The aim was to identify the biaxial strain in the plane normal to [001] at which LiF (rock salt) has a shortest interatomic distance of 2.016 Å, within 0.002 Å. To this end, PBE calculations were carried out with the unnamed plane-wave code. Only the settings 0, +1, +1.5 and +2.5 % could be sampled in the calculations.

The search was started at +1.5 %, where 2.009 Å was found.

As the result fell short of the target and one run does not indicate the direction, a second calculation was performed at +2.5 %, yielding 1.994 Å.

A straight line through the last two runs reaches the target at about +1.03 %. The nearest available setting, +1 %, gave 2.017 Å.

The target of 2.016 Å is thus met within the tolerance, and the search was concluded after three runs.